Candidates among crystals of space group Pm-3m that contain tellurium for a specified bulk modulus

I search 9 crystals of space group Pm-3m that contain tellurium for a bulk modulus of 21.5 GPa ± 0.7 GPa, calculating one candidate after another with PBE in the unnamed code.

Known formation energies from earlier calculations, one per candidate:

\begin{tabular}{lr}
\hline
candidate & formation energy (eV/atom) \\
\hline
MnSn3Te4 & -0.1793 \\
SrSn3Te4 & -0.6374 \\
CdSn3Te4 & -0.2871 \\
SnPb3Te4 & -0.3741 \\
Sn4TeSe3 & -0.3689 \\
Na3TlTe3 & -0.5146 \\
Li3TlTe3 & -0.4956 \\
Sn4Te3Se & -0.3007 \\
ZnSn3Te4 & -0.2232 \\
\hline
\end{tabular}

Earlier results for crystals of space group Pm-3m that contain tellurium show that those with a higher formation energy mostly have a higher bulk modulus. I use this to guide the choice. The search begins with Sn4Te3Se, with a bulk modulus of 42.7 GPa. Above the target, so the next candidate should have a lower formation energy. Na3TlTe3, at -0.5146 eV/atom, gives 21.3 GPa. This crystal fits the requirement. Search complete.